Finding a crystal with a chosen formation energy among crystals that contain hafnium

We look for a crystal with a formation energy of −2.506 eV/atom, give or take 0.100 eV/atom, among 13 crystals that contain hafnium. The calculations use PBEsol in VASP and are done for one candidate at a time. For each candidate, the mean nearest-neighbour distance is available from earlier calculations, as listed here.

```
candidate	structure	mean nearest-neighbour distance (Å)
ZrHfN2	C2	2.24
Hf2ZnSi	P4/mmm	2.82
HfTi2SnO8	P2	1.95
HfNiGe2	Pmn2_1	2.47
HfNiIrSi2	Cccm	2.39
ZrHfW2Si4	Pm	2.53
Hf2SiGeO8	P-1	1.86
HfSiGeSnO8	Cmm2	1.87
Hf3TiC4	Pmmm	2.25
HfNF	half-Heusler	2.21
ZrHfV2W2	Pmma	2.76
HfTaC2	R-3m	2.25
BaHfGa2O6	I-42m	2.07
```

We can be guided by a trend seen before in crystals that contain hafnium: those with a larger mean nearest-neighbour distance mostly have a higher formation energy.

1. For the first candidate, ZrHfV2W2, we obtain a formation energy of −0.100 eV/atom.
2. Since the value is too high, we look for a smaller mean nearest-neighbour distance. BaHfGa2O6, at 2.07 Å, gives −2.435 eV/atom.

This crystal meets the requirement, and we stop here after two runs.